## A search over strain along [110] under uniaxial stress for a given transverse strain in Sc2AlGaN4 (I-4)

The aim here is a transverse strain of 0.5 % for Sc2AlGaN4 (I-4), accurate to 0.1 %, and the setting to vary is the strain along [110] under uniaxial stress. All runs use MACE-MPA-0 in MACE 0.3.16. We should keep in mind that runs can only be made at the following settings: -3, -1.5, +1.5 and +3 %.

A first run at +1.5 % yields −0.5 %.

The value so far is too low. Since a crystal that is stretched in one direction usually shrinks across it, the next setting should lie on the side this indicates, and so we take −1.5 %, which gives 0.5 %.

With 0.5 % at −1.5 %, the target is met. In total we needed two runs.